This search looks for the biaxial strain in the (001) plane that brings the density of Mo4SiGe7 (Pm) to 8.23 g/cm³, to within 0.01 g/cm³, using PET-OMAD-S in UPET. Runs are available at -0.5, 0, +0.5 and +1 % and at no other settings.

The first run, at +0.5 %, gives 8.29 g/cm³. It is known that stretching a crystal usually lowers its density. Since the value found so far is too high, the search shifts accordingly to +1 %, where the result is 8.23 g/cm³. This result is close enough to the target of 8.23 g/cm³, and the search stops.